### Screening films with (11-20) faces that contain ruthenium by surface energy

This part looks for a crystal among 9 films with (11-20) faces that contain ruthenium whose surface energy is 2.63 J/m², with a tolerance of 0.08 J/m². Candidates are calculated one after the other with PBE, using Quantum ESPRESSO. The mean nearest-neighbour distance of each candidate is already known from earlier calculations and is listed in the table below.

| candidate | crystal structure | film | mean nearest-neighbour distance (Å) |
|---|---|---|---|
| RuMo(11-20) | WC type | 8.3 Å | 2.594 |
| Ru(11-20) | hcp | 4.1 Å | 2.480 |
| CuRu3(11-20) | P-6m2 | 5.4 Å | 2.536 |
| IrRu(11-20) | WC type | 8.2 Å | 2.591 |
| NiRu(11-20) | R-3m | 5.2 Å | 2.476 |
| PdRuSi4(11-20) | R-3m | 4.0 Å | 2.418 |
| RhRu(11-20) | R-3m | 8.1 Å | 2.571 |
| CoNiRu(11-20) | P3m1 | 6.5 Å | 2.425 |
| NaRuO2(11-20) | R-3m | 4.7 Å | 2.061 |

The choice of candidates was guided by a trend seen in earlier results for films with (11-20) faces that contain ruthenium: those with a larger mean nearest-neighbour distance mostly have a higher surface energy.

1. The first calculation is for PdRuSi4(11-20) and gives 1.04 J/m².
2. The value is too low. The next choice is therefore RuMo(11-20), which has a larger mean nearest-neighbour distance of 2.594 Å, and its result is 2.59 J/m².

This is within the tolerance of the target, so this crystal is the one that was looked for.